Pressure required for a target band gap in H5C9Cl (P-1)

This memo describes a search for the pressure at which H5C9Cl (P-1) has a band gap of 1.243 eV, within 0.020 eV. Each run is a calculation with r2SCAN+rVV10 in VASP 6.6.1. Before these calculations, the structures were relaxed with r2SCAN+D3(BJ). Runs are possible at 0, 2, 4 and 6 GPa and at no other setting.

We start at 2 GPa, which gives 1.087 eV.

The value is too low, and a single run does not indicate the direction. A second run at 4 GPa therefore follows, and it gives 0.901 eV.

From the last two runs, a linear estimate places the target near 0.3 GPa. The run at 0 GPa, the nearest available setting, gives 1.240 eV.

That result is close enough to 1.243 eV, and the search stops.